The aim is a crystal with a shear modulus of 27 GPa, within 4 GPa, chosen from 10 crystals of the ReO3 type. Candidates are calculated one by one with PET-OMAD-S in UPET 0.3.1.

The table below lists the mean nearest-neighbour distance of every candidate, taken from earlier calculations.

| candidate | mean nearest-neighbour distance (Å) |
|---|---|
| BiF3 | 2.261 |
| YF3 | 2.167 |
| MoO3 | 1.896 |
| WSe3 | 2.442 |
| OsO3 | 1.864 |
| ReO3 | 1.874 |
| WS3 | 2.320 |
| AlF3 | 1.807 |
| WO3 | 1.903 |
| ScF3 | 2.012 |

Within crystals of the ReO3 type, earlier results point to a trend: the mean nearest-neighbour distance and the shear modulus mostly move in opposite directions. I choose the next candidate with this in mind.

For ReO3, the first candidate, I find 133 GPa. The result is too high. The next candidate should have a larger mean nearest-neighbour distance, so I take WS3, with 2.320 Å, and obtain 39 GPa. Drawing a straight line through the two latest points, I expect the target at a mean nearest-neighbour distance of about 2.377 Å. I take WSe3, at 2.442 Å, the nearest one left, and obtain 29 GPa. That meets the target 27 GPa within the tolerance, so the search ends with this crystal.